Calculations with SevenNet-l3i5 in SevenNet 0.13.0 were used to find the biaxial strain in its plane that brought the mean nearest-neighbour distance of Mo2SeS3 (single layer) to 2.4447 Å, within 0.0007 Å. The runs were limited to 0, +0.5, +1 and +2 %. No other settings were possible.

A first calculation at 0 % gave 2.4379 Å. So far the result was too low. It is known that stretching a crystal usually moves its atoms apart. On that basis +1 % was chosen next. It gave 2.4445 Å. That met the target within the tolerance. The search was closed after two runs.